Which thickness of a film with (110) faces brings the mean nearest-neighbour distance of PbS (rock salt) to a set value

The question is which thickness of a film with (110) faces gives PbS (rock salt) a mean nearest-neighbour distance of 2.780 Å, to within 0.004 Å, and it is answered by PET-MAD-S 1.6 calculations in UPET. Calculations are available only at 4.2, 8.3, 12.5 and 16.7 Å, so the answer has to be chosen from among these settings.

At 8.3 Å, the first run gives a value of 2.734 Å.

This is too low, and with a single run it is not clear which way to go, so a second run is made at 16.7 Å. It gives 2.780 Å. The result agrees with 2.780 Å to within the tolerance, and no further runs are needed.